So for Si2GeSn (P-4m2), we're looking for the biaxial strain in the (001) plane where the strain normal to the plane comes out at 1.183 %, within 0.100 %. The runs are PBE, done in GPAW. The choices are -1.5, -0.75, +0.75 and +1.5 %. Those are the only settings we can run.

Let's begin at +1.5 %. We get -1.159 %. Our value is too low. Because a crystal that is stretched in a plane usually gets thinner across it, the next step is +0.75 %. It gives -0.575 %. Put a straight line through those two points. The target sits at roughly -1.51 %. We run -1.5 %, the nearest setting, and get 1.149 %. That does it. The value at -1.5 % is 1.149 %, within range of 1.183 %.